You want to know what biaxial strain in its plane brings the mean nearest-neighbour distance of SnS2 (single layer) to 2.5981 Å, give or take 0.0020 Å. I find out with PBEsol+D3(BJ) in SIESTA 5.4.2. I can run the calculations at 0, +1.5, +3 and +4.5 % and at no other settings.

At 0 %, the first run comes out at 2.5827 Å.

So far the value comes out too low. I choose +3 % next because stretching a crystal usually moves its atoms apart, and it gives 2.6133 Å.

A straight line through the last two runs reaches the target at about +1.5 %. The nearest setting available is +1.5 %, and it gives 2.5978 Å.

That result is close enough to 2.5981 Å, and the search ends after three runs.